Finding a crystal with a wanted ionisation energy among films with (010) faces

Using HSEsol in VASP, we will calculate the ionisation energy of 12 films with (010) faces one by one until we find one at 7.10 eV, allowing a deviation of 0.10 eV. As a preparation step, all crystal structures were relaxed with r2SCAN.

The table below collects the band gap for all candidates, known from earlier calculations.

| candidate | crystal structure | film | band gap (eV) |
|---|---|---|---|
| TiGeO4(010) | Cmmm | 6.5 Å | 3.307 |
| HfSnO4(010) | Pnc2 | 9.8 Å | 3.948 |
| MgZn2CdO4(010) | Amm2 | 8.0 Å | 0.646 |
| Cd2Hg3Te3Se2(010) | Cm | 9.2 Å | 1.528 |
| Pb5Se2S3(010) | Immm | 12.2 Å | 1.738 |
| ZnHg2Te3(010) | Imm2 | 20.6 Å | 0.948 |
| Ga2In2SbAs3(010) | Cm | 10.6 Å | 1.178 |
| Cd2Pb3Se5(010) | C2/m | 12.0 Å | 1.637 |
| MgV2O6(010) | C2/m | 6.9 Å | 4.294 |
| Li2TiO3(010) | C2/c | 4.3 Å | 3.808 |
| GaIn2AsP2(010) | Cc | 6.2 Å | 1.087 |
| InCuSeS(010) | Cc | 11.9 Å | 1.451 |

For films with (010) faces, earlier results show a common pattern: when the band gap is larger, the ionisation energy is mostly higher as well. Let's use that to pick candidates.

Starting with MgV2O6(010), the calculation yields 8.82 eV.

That is too high, so next is a crystal with a smaller band gap: Li2TiO3(010), at 3.808 eV. It gives 7.13 eV.

Here we have found the crystal we wanted, after two runs.